This search sought the biaxial strain in the (0001) plane giving CaGaGeH (P3m1) a maximum zone-centre phonon frequency without LO shift of 1246.2 cm⁻¹, within 0.8 cm⁻¹. All runs used r2SCAN with GPAW 26.7.0. Runs were possible only at -1, 0, +1 and +2 %.

The first run, at +1 %, gave 1253.7 cm⁻¹. One run above the target left the direction open, so the next was made at 0 %. It gave 1248.0 cm⁻¹. The result moved toward the target but fell short. A run further on, at -1 %, gave 1244.1 cm⁻¹. Between -1 % and 0 %, adjacent among the available settings, the result passed through 1246.2 cm⁻¹. Neither run was within the tolerance, however. The best was 0 % (1248.0 cm⁻¹). Linear interpolation placed the target at roughly -0.5 %.